In this exercise I search 13 crystals that contain sulfur for a mean nearest-neighbour distance of 1.74 Å, within 0.04 Å, calculating one candidate at a time with PBE in ABINIT.

The following table gives the known mean atomic mass of every candidate.

```
candidate     structure  mean atomic mass (u)
Pb2SeS           P4/mmm                 131.4
Cs2Sc2SO3          R-3m                  54.5
CdS           NiAs type                  72.2
RbLuS2             R-3m                  81.1
Cs2Al2SO3          R-3m                  50.0
Zn2Cd3HgS6         P3m1                  71.7
TiSiSN2              Cm                  27.2
KTaSO2           P4/mmm                  56.8
TiS         zinc blende                  40.0
Na3PS4          P-42_1c                  28.5
LiHS               Ama2                  13.3
GeSnTeS          P4/mmm                  87.8
Cd4SeS3            Amm2                  78.1
```

To pick candidates, I rely on what earlier results show for crystals that contain sulfur: those with a higher mean atomic mass mostly have a larger mean nearest-neighbour distance.

Starting with GeSnTeS, I find 2.95 Å. Too high. The next candidate should have a lower mean atomic mass, so I pick LiHS (13.3 u), which gives 1.74 Å. This is the crystal I was after, which ends the search.